This report tracks a search: we vary the pressure for Co (hcp) until its density of states near the Fermi level reaches 0.951 states/eV per atom within 0.005 states/eV per atom, calculating with LDA in Elk. The crystal structures come from an earlier relaxation with PBEsol. We restrict the search to 0, 5, 10, 15 and 20 GPa, since the setup allows runs at these settings only.

The first run, at 5 GPa, gives 0.894 states/eV per atom.

Since the value is too low and one point gives no direction, we make a second run at 0 GPa. It yields 0.888 states/eV per atom.

That step moves away from the target. We therefore try 10 GPa, on the other side, and get 0.915 states/eV per atom.

The last two runs define a straight line that meets the target at roughly 23.3 GPa. We take 20 GPa, the nearest available setting, and obtain 0.987 states/eV per atom.

By a linear estimate, the target lies at about 15.0 GPa. The run at 15 GPa, the nearest available setting, gives 0.948 states/eV per atom.

The value is close enough to 0.951 states/eV per atom, so no further runs follow.